What biaxial strain in the (001) plane gives NaLi2CuO2 (I4mm) the wanted density

I search for the biaxial strain in the (001) plane that gives NaLi2CuO2 (I4mm) a density of 3.019 g/cm³ (tolerance 0.010 g/cm³), calculating with SevenNet-l3i5 in SevenNet 0.13.0. I can only run the calculations at -3, -1.5, 0, +1.5 and +3 %.

Run 1, at −3 %, gives 3.143 g/cm³. Stretching a crystal usually lowers its density. With the current value too high, that points me to 0 %, and the run there gives 3.021 g/cm³. The result matches the target of 3.019 g/cm³ closely enough, so I end the search.